We look for the biaxial strain in the (001) plane that brings the mean nearest-neighbour distance of Ge2SnN4 (Imma) to 1.9901 Å, allowing a tolerance of 0.0007 Å. The calculations use PBE in VASP. Calculations are available only at -0.75, 0, +0.75 and +1.5 %, so the answer has to be one of these settings.

Starting at 0 %, we find 1.9824 Å. Because stretching a crystal usually moves its atoms apart and the current value is too low, the search moves to +1.5 %. The result there is 1.9906 Å. Since this is within the tolerance of the target value, the search is complete after two runs.